Share of Al replaced by Cu required for a given density of Al (fcc)

The question is which share of Al replaced by Cu brings the density of Al (fcc) to 2.71 g/cm³, within 0.30 g/cm³. It is answered by PBEsol calculations carried out with the unnamed plane-wave code. Runs are available at 0, 25, 50, 75 and 100 % and at no intermediate or further settings.

The first calculation is done at 50 % and gives 5.79 g/cm³. The first value exceeds the target. To find which way to go, 25 % is tried next, which gives 4.08 g/cm³. From the last two runs, a linear estimate gives roughly 5 %. The next run is therefore at 0 %, the nearest possible setting, and gives 2.76 g/cm³. This is sufficiently close to the target of 2.71 g/cm³, so the search ends after three runs.